The goal was to identify which of 13 crystals that contain germanium has a volume per atom of 25.48 Å³ to within 0.80 Å³. For this purpose, the volume per atom was calculated with r2SCAN in VASP, one candidate after another. As a guide to the search, the table below lists the mean atomic mass of each candidate, which is already known.

| candidate | structure | mean atomic mass (u) |
|---|---|---|
| MnCo2Ge | Heusler | 61 |
| PdIr3Si3Ge | Pm | 105 |
| GeO2 | P4_2/mnm | 35 |
| Li2GeTe3 | Imm2 | 78 |
| Si2Ge3Sn | P3m1 | 65 |
| TiSiGe2O8 | Cmmm | 29 |
| Zr3Ge3N8 | C2 | 43 |
| CsGeI3 | R3m | 117 |
| Si4GeSn | C222_1 | 51 |
| Si3Ge4Sn3 | R3m | 73 |
| Si3Ge4Sn3 | Cm | 73 |
| GeSn2C7 | Imm2 | 39 |
| GeO2 | rutile | 35 |

Earlier results for crystals that contain germanium link a higher mean atomic mass to a larger volume per atom in most cases, and this tendency served as a guide in choosing among them.

The search started with GeSn2C7, whose volume per atom comes out as 11.73 Å³. This is below the target, so we turned to a crystal with a higher mean atomic mass, namely Si3Ge4Sn3 (R3m) (73 u), which gives 25.40 Å³. With agreement within the tolerance, this crystal is the one sought, found after two runs.